## A search among crystals that contain zirconium for a prescribed mean nearest-neighbour distance

Calculations with PBEsol, performed in VASP 6.6.1 for one candidate at a time, are used to find which of 11 crystals that contain zirconium has a mean nearest-neighbour distance of 2.7401 Å to within 0.0300 Å.

As a basis for the selection, the table lists the previously known mean atomic mass of each candidate.

<table>
<tr><th>candidate</th><th>structure</th><th>mean atomic mass (u)</th></tr>
<tr><td>ZrHf3C2N2</td><td>Pm</td><td>85</td></tr>
<tr><td>Zr2Ti3</td><td>R-3m</td><td>65</td></tr>
<tr><td>Zr3Hf3C4N2</td><td>P321</td><td>74</td></tr>
<tr><td>ZrTaSi2</td><td>Pmc2_1</td><td>82</td></tr>
<tr><td>ZrCrSb2</td><td>P-3m1</td><td>97</td></tr>
<tr><td>ZrSiSn2O8</td><td>Cmm2</td><td>40</td></tr>
<tr><td>Zr2Ta3CrN6</td><td>P3m1</td><td>72</td></tr>
<tr><td>Zr2WSiO8</td><td>R3m</td><td>44</td></tr>
<tr><td>ZrSi5SnC5</td><td>P3m1</td><td>34</td></tr>
<tr><td>ZrWN2</td><td>P4/mmm</td><td>76</td></tr>
<tr><td>Zr2HfWO8</td><td>P-4m2</td><td>56</td></tr>
</table>

Since earlier results for crystals that contain zirconium show a larger mean nearest-neighbour distance mostly where the mean atomic mass is higher, the candidates are chosen with this in view.

1. The first candidate is ZrWN2, with a calculated mean nearest-neighbour distance of 2.2113 Å.
2. The value is below the target. A higher mean atomic mass is therefore sought, and ZrCrSb2 (97 u) is calculated next, giving 2.7457 Å.

Accordingly, this is the crystal sought, and the search is concluded.